Target: a minimum direct gap of 0.528 eV, within 0.060 eV, among 16 sheets that contain sulfur. Each candidate is calculated separately with LDA in CP2K 2026.2. For each candidate, the mean nearest-neighbour distance from earlier calculations is as follows.

| candidate | form | mean nearest-neighbour distance (Å) |
|---|---|---|
| GaInSeS | single layer | 2.47 |
| Mo3SeS5 | single layer | 2.40 |
| Pb4SeS3 | single layer | 2.72 |
| Bi2TeSeS | 2 layers | 2.92 |
| BiSbTe2S | 2 layers | 2.92 |
| Mo2SeS3 | single layer | 2.40 |
| Zr3Se2S4 | single layer | 2.55 |
| Bi2Se2S | 2 layers | 2.85 |
| Sn3Se4S2 | 2 layers | 2.62 |
| GaIn5S6 | single layer | 2.44 |
| TiS2 | 2 layers | 2.38 |
| Sc2TeSeS | single layer | 2.61 |
| SnBiSbS4 | single layer | 2.74 |
| TiSn2S6 | 2 layers | 2.47 |
| BiSb3Te3S3 | single layer | 2.83 |
| ZrS2 | turned 180°, S over a deeper S | 2.53 |

The selection uses a trend seen in earlier results for sheets that contain sulfur: a larger mean nearest-neighbour distance mostly comes with a smaller minimum direct gap.

1. The first candidate is GaIn5S6. Its minimum direct gap comes out as 2.074 eV.
2. The value is above the target. The next candidate, Bi2TeSeS, has a larger mean nearest-neighbour distance (2.92 Å) and gives 0.530 eV.

This is within the tolerance of the target, so this crystal is the one sought.